Using PBEsol in VASP, we calculated the band gap of one candidate at a time, looking among 9 films that contain magnesium for a value of 1.1 eV within 0.1 eV.

The mean nearest-neighbour distance of each candidate was already known from earlier calculations and is listed below.

| candidate | crystal structure | film | mean nearest-neighbour distance (Å) |
|---|---|---|---|
| MgZn2Te3(11-20) | P3m1 | 4.4 Å | 2.59 |
| Mg2Sn(110) | antifluorite | 7.1 Å | 2.89 |
| Mg4ZnO5(100) | C2/m | 12.9 Å | 2.00 |
| MgO(110) | rock salt | 14.9 Å | 2.06 |
| Mg2Ag(001) | – | 10 Å, Mg at the surface | 2.81 |
| Mg2Si(111) | antifluorite | 11.0 Å | 2.70 |
| LaMgAg2(110) | Heusler | 5.0 Å | 2.88 |
| DyMg(110) | CsCl type | 5.3 Å | 3.23 |
| MgHg2Te2S(11-20) | P3m1 | 6.7 Å | 2.60 |

For films that contain magnesium, earlier results indicated that a larger mean nearest-neighbour distance mostly went with a smaller band gap. We used this to choose among the candidates.

A first run was made for LaMgAg2(110), giving 0.0 eV. Since the value was below the target, the search moved to a smaller mean nearest-neighbour distance with MgZn2Te3(11-20), at 2.59 Å, which gave 2.5 eV. From the last two results, a linear estimate gave a mean nearest-neighbour distance of about 2.75 Å. Of those not yet calculated, Mg2Si(111) was nearest at 2.70 Å. It gave 0.5 eV. A straight line through the last two results put the target at a mean nearest-neighbour distance of about 2.67 Å. Of the remaining candidates, MgHg2Te2S(11-20) came nearest, at 2.60 Å, and gave 1.1 eV. The value was close enough to 1.1 eV, and the search stopped with this crystal.